We looked for the biaxial strain in the (001) plane at which the density of Cu6SbAsSe8 (Amm2) comes to 5.656 g/cm³, give or take 0.006 g/cm³. All runs were done with r2SCAN in VASP. Keep in mind that results exist only at -0.75, 0, +0.75 and +1.5 %.

A first calculation at 0 % comes out at 5.697 g/cm³. The value so far is too high. Since stretching a crystal usually lowers its density, the next setting to try is +1.5 %, which gives 5.639 g/cm³. The last two points, joined by a straight line, hit the target at about +1.06 %. At +0.75 %, the nearest setting on offer, the result is 5.667 g/cm³. The search ends without a match. The target of 5.656 g/cm³ falls between the results for +0.75 % and +1.5 %, two neighbouring settings, and neither comes close enough. The nearest is +0.75 % at 5.667 g/cm³, and a linear estimate puts the target at about +1.04 %.